Calculations with MACE-MPA-0 in MACE were run one candidate at a time to find which of 14 films that contain cadmium had a surface energy of 0.16 J/m², within 0.03 J/m².

The table below gives the mean nearest-neighbour distance for each candidate, taken from calculations made earlier.

| candidate | crystal structure | film | mean nearest-neighbour distance (Å) |
|---|---|---|---|
| MgCdO2(10-10) | R-3m | 5.4 Å | 2.016 |
| Cd3Se2S(10-10) | P-3m1 | 10.2 Å | 2.595 |
| Cd2Hg3Te3Se2(010) | Cm | 6.9 Å | 2.712 |
| MgCdTe2(11-20) | R3m | 4.6 Å | 2.759 |
| Zn3CdO4(010) | Cm | 5.0 Å | 1.961 |
| Mg2CdO3(010) | Immm | 4.5 Å | 2.171 |
| MgZn2CdO4(010) | Cm | 6.6 Å | 1.965 |
| MgCdSeS(11-20) | P3m1 | 6.2 Å | 2.489 |
| KCdSb(100) | P4/nmm | 4.8 Å | 3.101 |
| CdSnP2(11-20) | R3m | 4.2 Å | 2.517 |
| ZnCd2Se2S(100) | I-4m2 | 6.3 Å | 2.508 |
| Cd2SnPb2S5(11-20) | R3m | 8.0 Å | 2.616 |
| CdAgSb(110) | half-Heusler | 9.3 Å | 2.855 |
| MgZnCdO3(11-20) | P3m1 | 6.6 Å | 1.973 |

Previous results for films that contain cadmium pointed to a lower surface energy in those with a larger mean nearest-neighbour distance, and this served as the guide for the search. The first candidate was Zn3CdO4(010), whose surface energy came out at 0.81 J/m². The result was above the target, and we moved to a larger mean nearest-neighbour distance with Cd2Hg3Te3Se2(010) (2.712 Å), which gave 0.15 J/m². This crystal met the requirement, and no further candidates were checked.